# Adjusting strain along [0001] under uniaxial stress to reach a given mean nearest-neighbour distance in Y2Sc3N5 (R-3m)

This search finds the strain along [0001] under uniaxial stress for which Y2Sc3N5 (R-3m) reaches a mean nearest-neighbour distance of 2.2935 Å, with a tolerance of 0.0006 Å. Runs use PBEsol in VASP. Calculations can be set up at -3, -2, -1 and 0 % and at no other settings.

At 0 %, the result is 2.2976 Å. The value is too high. Since stretching a crystal usually moves its atoms apart, the next run uses -2 %, which gives 2.2893 Å. From a straight line through the last two points, the target lies near -1.0 %. At -1 %, the nearest setting, the result is 2.2933 Å. With this result inside the tolerance, the search ends. It took three runs.